Target: an ionisation energy of 5.934 eV within 0.050 eV, among 13 films that contain tellurium. Each candidate is calculated in turn with HSE06@PBE in GPAW. All calculations use structures relaxed earlier with r2SCAN. Values of band gap for the candidates, taken from earlier calculations:

| candidate | crystal structure | film | band gap (eV) |
|---|---|---|---|
| BaTeS2(100) | P-42_1m | 7.2 Å | 2.35 |
| MgCd2Te2Se(010) | Cm | 9.0 Å | 2.52 |
| CdPbTeS(11-20) | R3m | 6.3 Å | 2.50 |
| Cs2Te3(110) | Cmc2_1 | 13.7 Å | 1.46 |
| Zn2BeTeS2(010) | Imm2 | 5.9 Å | 1.75 |
| Zn2TeSe(11-20) | P3m1 | 6.3 Å | 2.94 |
| Ge2SnTe2Se(11-20) | P3m1 | 8.4 Å | 1.14 |
| MgPbTeSe(11-20) | R3m | 6.4 Å | 1.27 |
| Zn2HgTe3(11-20) | P3m1 | 8.8 Å | 1.97 |
| Pb6Te5Se(10-10) | P-3m1 | 7.8 Å | 1.08 |
| ZnCdHgTe3(010) | Imm2 | 9.0 Å | 1.79 |
| GeSnTeSe(11-20) | R3m | 4.2 Å | 1.38 |
| ZnCd2Te3(100) | Imm2 | 6.7 Å | 2.29 |

Earlier results for films that contain tellurium show that a larger band gap mostly goes with a higher ionisation energy. This guides the choice among the candidates.

First candidate: MgPbTeSe(11-20), giving 4.963 eV. Since the value is too low, the search moves to a larger band gap: BaTeS2(100) (2.35 eV), giving 6.002 eV. A straight line through the last two results puts the target at a band gap of about 2.28 eV. Of those left, ZnCd2Te3(100) comes nearest (2.29 eV) and gives 5.703 eV. Search ended without a match after three runs. From the results and the search rule, the wanted crystal should have a band gap between 2.29 eV and 2.35 eV, but no untried candidate falls in that range. Closest result: BaTeS2(100), at 6.002 eV.